**A chosen uniaxial stress for FeCO3 (R-3c), reached by varying the strain along [1-100] under uniaxial stress**

The question is at what strain along [1-100] under uniaxial stress the uniaxial stress of FeCO3 (R-3c) equals -2.4 GPa, give or take 0.4 GPa. Each run is an r2SCAN calculation in VASP 6.6.1. Calculations can be done at -3, -1.5, +1.5 and +3 % and at no other setting.

The first run, at +3 %, gives 3.5 GPa.

We are too high at the moment. Since more stretching needs more tensile stress, -1.5 % is the sensible next step. It comes out at -2.4 GPa. That matches -2.4 GPa within the tolerance, so no more runs are needed.